The aim is a volume per atom of 13.97 Å³ for W3MoO12 (P4/mmm), within 0.02 Å³. The share of W replaced by Te required is searched for with MACE-MPA-0 in MACE 0.3.16. Calculations are available for 0, 33.3, 66.7 and 100 % only.

The search is started at 33.3 %, which gives 14.26 Å³.

Too high a value is obtained, so a second run is made at 100 % to establish the direction. The result is 13.97 Å³. The target of 13.97 Å³ is met within the tolerance, and the search is stopped.